Calculations (vdW-DF-C09, SIESTA 5.4.2) are used to find at which biaxial strain in the (001) plane the density of NiCu4Ag2 (I4mm) equals 9.968 g/cm³, to within 0.006 g/cm³. Calculations can be carried out at -4.5, -3, -1.5 and 0 % and at no other settings.

A first run at 0 % gives 9.852 g/cm³. Result so far: too low. It is known that stretching a crystal usually lowers its density. Accordingly, -1.5 % was run next and gave 9.883 g/cm³. The last two runs, joined by a straight line, put the target near -5.6 %. At -4.5 %, the nearest available setting, 9.969 g/cm³ is obtained. The result lies within the tolerance of the target, so the search was ended after three runs.